Here the pressure is varied until the lattice parameter c of Bi2Te (P4/nmm) comes to 11.6838 Å, allowing 0.0100 Å either way. Each run is a PBE+D3(BJ) calculation in VASP. Only the following settings can be run: 0, 0.5, 1, 1.5 and 2 GPa.

Starting at 1.5 GPa, the calculation gives 11.6255 Å.

So far the result is too low, and because pressure usually shortens the lattice parameters, the search moves to 1 GPa. That run gives 11.6813 Å.

This result is close enough to 11.6838 Å, and the search ends after two runs.